Finding the pressure that gives Ga2O3 (R-3c) a chosen minimum direct gap

At which pressure does the minimum direct gap of Ga2O3 (R-3c) reach 3.077 eV, to within 0.010 eV? Calculations with PBEsol in Quantum ESPRESSO answer this. The choice is restricted to 0, 1.5, 3 and 6 GPa.

First run at 0 GPa: the result is 3.005 eV.

Since the first run sat at the edge of the available settings and its value was too low, the remaining settings all lie on one side. Of these, 1.5 GPa is tried next and gives 3.080 eV. That is within the tolerance, so the search ends here.